The aim is an effective hole mass of 2.737 mₑ for YOF (R-3m), with a tolerance of 0.040 mₑ. The required biaxial strain in the (0001) plane is located by a series of PBEsol calculations in VASP. The settings considered here are restricted to -1.2, 0, +1.2 and +2.4 %.

The search is begun at 0 %, where 2.622 mₑ is found. As the value lies below the target and one run alone does not indicate the trend, -1.2 % is tried next, giving 2.801 mₑ. No setting was found that meets the target. The results for -1.2 % and 0 %, which are adjacent, enclose 2.737 mₑ, yet both lie outside the tolerance. The nearest value, 2.801 mₑ, is obtained with -1.2 %, and a straight line between the two results reaches the target at roughly -0.8 %.